### Finding the biaxial strain in the (0001) plane that gives WSe2 (P6_3/mmc) a chosen maximum zone-centre phonon frequency without LO shift

The biaxial strain in the (0001) plane is varied until the maximum zone-centre phonon frequency without LO shift of WSe2 (P6_3/mmc), calculated with PBE+D3(BJ) in VASP 6.6.1, lies within 0.50 cm⁻¹ of 308.37 cm⁻¹. Calculations are available only at -1.2, 0, +1.2 and +2.4 %.

A first run at 0 % yields 305.48 cm⁻¹. A second run is needed to find the direction, as the value is too low. At +2.4 % it gives 298.53 cm⁻¹. The last two runs, joined by a straight line, point to about -1.0 %. At -1.2 %, the nearest available setting, the value is 308.47 cm⁻¹. This meets the target of 308.37 cm⁻¹ within the tolerance after three runs.